We search 9 films with (100) faces for an ionisation energy of 6.339 eV, within 0.070 eV, calculating one candidate after another with WC as implemented in SIESTA. Before these calculations, all structures were relaxed with r2SCAN. Earlier calculations give the band gap of each candidate, as listed below.

```json
[
  {"candidate": "GaIn4As5(100)", "crystal structure": "I-4", "film": "19.0 Å", "band gap (eV)": 0.71},
  {"candidate": "Cd6TeS5(100)", "crystal structure": "C2", "film": "18.9 Å", "band gap (eV)": 1.20},
  {"candidate": "In3As2P(100)", "crystal structure": "Imm2", "film": "8.5 Å", "band gap (eV)": 1.08},
  {"candidate": "Sr2GaSbO6(100)", "crystal structure": "I4/m", "film": "5.5 Å", "band gap (eV)": 1.98},
  {"candidate": "MgCd2S3(100)", "crystal structure": "Pmn2_1", "film": "4.1 Å", "band gap (eV)": 2.79},
  {"candidate": "CsAuBr3(100)", "crystal structure": "I4/mmm", "film": "7.6 Å", "band gap (eV)": 1.32},
  {"candidate": "Ga5As3P2(100)", "crystal structure": "Imm2", "film": "3.9 Å", "band gap (eV)": 1.76},
  {"candidate": "Mg4ZnO5(100)", "crystal structure": "C2/m", "film": "4.3 Å", "band gap (eV)": 0.50},
  {"candidate": "AlIn2SbAs2(100)", "crystal structure": "Imm2", "film": "4.3 Å", "band gap (eV)": 1.43}
]
```

Earlier work on films with (100) faces suggests a helpful rule for them: where the band gap is larger, the ionisation energy is mostly higher as well. This guides the choice. We begin with Cd6TeS5(100), whose ionisation energy comes out as 5.559 eV. The value falls short, so we move to Sr2GaSbO6(100), with a larger band gap of 1.98 eV, and obtain 4.977 eV. Here the trend fails: Sr2GaSbO6(100) lands further from the target, so factors other than the band gap must play a part. The search goes on. Since the result is below the target, the next candidate should have a larger band gap. We pick MgCd2S3(100) (2.79 eV), which gives 6.296 eV. It therefore matches the target of 6.339 eV, and the search is complete.